The search looked for an elastic constant C44 of 27.3 GPa, within 4.0 GPa, among 11 crystals of two elements. Each candidate was calculated in turn in UPET at the PET-MAD-S 1.6 level. Earlier calculations had given the mean nearest-neighbour distance for each candidate, listed in the table below.

```
candidate           mean nearest-neighbour distance (Å)
TiO2 (P4_2/mnm)                                    1.95
KB6 (Pm-3m)                                        1.88
ZnO (wurtzite)                                     1.97
TiRu (CsCl type)                                   2.66
NbO2 (rutile)                                      2.01
AlRu (CsCl type)                                   2.58
SrBi3 (Cu3Au type)                                 3.57
Si5C (P3m1)                                        2.12
YN (rock salt)                                     2.45
Al3In (I4/mmm)                                     2.95
HfRu (CsCl type)                                   2.80
```

For crystals of two elements, earlier results indicated that the elastic constant C44 was mostly lower where the mean nearest-neighbour distance was larger. This rule guided the search.

The search began with AlRu, which gave 124.0 GPa. The value lay above the target, so SrBi3, with a larger mean nearest-neighbour distance (3.57 Å), followed. It gave 16.1 GPa. A candidate with a smaller mean nearest-neighbour distance was needed because the result was too low. Al3In, with 2.95 Å, gave 18.6 GPa. Since the value fell short of the target, the next candidate was HfRu, with a smaller mean nearest-neighbour distance of 2.80 Å. Its result was 65.7 GPa. The search stopped at this point. Its guiding rule, applied to the results obtained so far, pointed to a mean nearest-neighbour distance between 2.80 Å and 2.95 Å. No untried candidate had a mean nearest-neighbour distance in that interval. The nearest value found was 18.6 GPa, for Al3In.